This entry records a search among 17 crystals of space group Pmm2 for a mean nearest-neighbour distance of 2.58 Å, within 0.03 Å. I run MACE-MPA-0 in MACE for one candidate at a time.

For each candidate the table gives the known mean atomic mass.

| candidate | mean atomic mass (u) |
|---|---|
| MgSnSeC | 58.5 |
| RbYTeO | 79.5 |
| Ga3InSbAs2P | 78.3 |
| Zn3Pt3Sn2 | 127.3 |
| GaIn3N4 | 58.8 |
| MnFeNi6 | 57.9 |
| HfTi2Ta3N6 | 75.1 |
| SiGeSnPb2C3 | 83.7 |
| Ta2Se5 | 108.1 |
| Pb8Se5S3 | 134.3 |
| BaSrHfPbO6 | 70.7 |
| K2TaNbSe6 | 82.6 |
| Al2GaBN4 | 23.8 |
| AgPd2Sn | 109.9 |
| LaSc6AlN8 | 34.2 |
| Ga4AsP3 | 55.8 |
| FeCoNiPt | 92.1 |

I rely on a trend seen in earlier results for crystals of space group Pmm2: those with a higher mean atomic mass mostly have a larger mean nearest-neighbour distance.

The first run, on Zn3Pt3Sn2, gives 2.67 Å. Too high, so I move to a lower mean atomic mass and pick AgPd2Sn (109.9 u). The result is 2.83 Å. AgPd2Sn did not behave as the rule of thumb predicts and moved the value away from the target. I conclude that the mean atomic mass is not everything and continue. To bring the value down I go to a lower mean atomic mass: K2TaNbSe6 at 82.6 u gives 2.66 Å. Going by a straight line through the last two results, the target lies near a mean atomic mass of 69.8 u. The closest remaining candidate is BaSrHfPbO6, at 70.7 u, which gives 2.23 Å. The last two results define a straight line that reaches the target at a mean atomic mass of about 80.4 u. Of the candidates not yet calculated, RbYTeO (79.5 u) is closest, and its result is 2.59 Å. I stopped here, since this crystal fits the target of 2.58 Å.